For CaTi2PbO6 (P4mm), the question is which strain along [110] under uniaxial stress brings the transverse strain to 1.812 % within 0.100 %. Calculations with PBEsol in VASP 6.6.1 were used to find out. Because the available runs cover just -2.4, -1.2, +1.2 and +2.4 %, the question can only be answered to the resolution of these settings.

The search began with a run at +1.2 %, giving -0.550 %. It is known that a crystal that is stretched in one direction usually shrinks across it. As the result up to this point was too low, this pointed towards -1.2 %, which gave 0.702 %. A straight line through the last two runs reaches the target at about -3.3 %. The nearest available setting is -2.4 %, which gives 1.814 %. Since this is within the tolerance, the search stopped at this point, having taken three runs.